## Screening films with (110) faces that contain ruthenium for a target work function

Sought here is a crystal among 13 films with (110) faces that contain ruthenium with a work function of 4.73 eV, within 0.03 eV. Values come from PBEsol in VASP, one candidate at a time.

Earlier calculations give the mean nearest-neighbour distance of each candidate:

```
candidate,crystal structure,film,mean nearest-neighbour distance (Å)
Al2CuRu(110),P4/mmm,4.3 Å,2.54
CoRuSi2(110),P4/mmm,4.1 Å,2.37
TiCuRuW(110),P4mm,8.8 Å,2.53
ZrRu(110),–,"11 Å, Ru at the surface",2.74
V2FeRu(110),P4/mmm,6.2 Å,2.43
TiTaCoRu(110),P4mm,8.6 Å,2.53
CoNiRu2(110),Pmmm,8.4 Å,2.48
TaNbRu2(110),P4/mmm,8.5 Å,2.63
Al2NiRu(110),P4/mmm,10.5 Å,2.49
Zr5Co2Ru3(110),–,"11 Å, Co at the surface",2.68
AlCoAgRu(110),–,"8 Å, Ru at the surface",2.51
TiTaRu2(110),Heusler,8.8 Å,2.60
TiRu2W(110),P4/mmm,12.5 Å,2.58
```

Guiding the choice is a trend from earlier results for films with (110) faces that contain ruthenium: those with a larger mean nearest-neighbour distance mostly have a smaller work function.

With CoRuSi2(110) as the starting point, the result is 5.06 eV. With the value too high, CoNiRu2(110) is tried next for its larger mean nearest-neighbour distance of 2.48 Å. Result: 5.22 eV. Against expectation, CoNiRu2(110) lands further from the target. Clearly mean nearest-neighbour distance alone does not decide, and the search continues. With the value too high, TaNbRu2(110) is tried next for its larger mean nearest-neighbour distance of 2.63 Å. Result: 4.74 eV. With a result matching 4.73 eV, this crystal is the one looked for. It took three runs.